For NbAlO4 (C2/m), runs with r2SCAN+rVV10 in the unnamed plane-wave code search for the biaxial strain in the (001) plane that brings the volume per atom to 11.467 Å³, within 0.030 Å³. Runs are possible only at -4.5, -3, -1.5 and 0 %.

A first calculation at 0 % returns 11.689 Å³.

Next is -1.5 %, chosen because stretching a crystal usually gives it more volume and the value so far is too high. It gives 11.446 Å³. The target of 11.467 Å³ is met within the tolerance, and the search is complete after two runs.